**Selection of a candidate from crystals of space group Imm2 on the basis of transverse speed of sound**

The aim of this search is to identify, among 13 crystals of space group Imm2, one whose transverse speed of sound equals 3.4 km/s to within 0.1 km/s. Each candidate was calculated individually with UPET at the PET-OMAD-S level. Each candidate's volume per atom is already known from earlier calculations, and the values are tabulated as follows.

```
candidate     volume per atom (Å³)
Ga2In3As4P                   25.39
TaWMo2Si4Ge4                 14.34
TiVW2N2                      11.41
Al3As2P                      22.03
GaB2N3                        7.40
Mg5TeSe4                     27.44
Si3Ge5Pb2                    24.78
AlGaInAs3                    24.53
Cd2HgSe2S                    27.16
SiPb2                        33.15
Ge4Sn2Pb3C                   27.35
Cd3SeS2                      25.81
Zr8TeSe3N8                   15.31
```

The choice of the next candidate draws on earlier results for crystals of space group Imm2, in which a larger volume per atom was mostly accompanied by a lower transverse speed of sound. Starting with GaB2N3, the calculated transverse speed of sound is 6.7 km/s. Being above the target, this result points to a larger volume per atom. AlGaInAs3, with 24.53 Å³, was therefore calculated next and gives 2.5 km/s. A linear estimate from the two most recent results places the target near a volume per atom of 20.86 Å³. The nearest remaining candidate is Al3As2P, with 22.03 Å³, which yields 3.4 km/s. Its value matches the target of 3.4 km/s within the tolerance, so this is the crystal being looked for.